Task: which of 9 crystals that contain iridium has a formation energy of -0.63 eV/atom, within 0.03 eV/atom? We calculate the formation energy with rev-vdW-DF2 in VASP, one candidate at a time. Each candidate has a known mean atomic mass. You find it in the following table.

| candidate | mean atomic mass (u) |
|---|---|
| AlIrSb2O6 (Pmm2) | 56 |
| Al3NiCuIr (P4mm) | 66 |
| CoIrAs2O6 (P4mm) | 50 |
| Ta2Al3Ir (P6_3/mmc) | 106 |
| AlIr3Pb2I2 (Imm2) | 159 |
| Ni2Ir2SiGe (P4mm) | 100 |
| TiMnIr2Br12 (C2) | 90 |
| CoIrBi2O6 (P4mm) | 77 |
| CoIrSb2O6 (P4mm) | 59 |

Which candidate comes next? For crystals that contain iridium, earlier results help. A higher mean atomic mass there mostly means a higher formation energy.

1. For Ni2Ir2SiGe, the first candidate, the formation energy is -0.30 eV/atom.
2. The result is too high, so we go to a lower mean atomic mass. The next candidate is Al3NiCuIr (mean atomic mass 66 u). We get -0.61 eV/atom.

So this crystal is the one we wanted. We stop.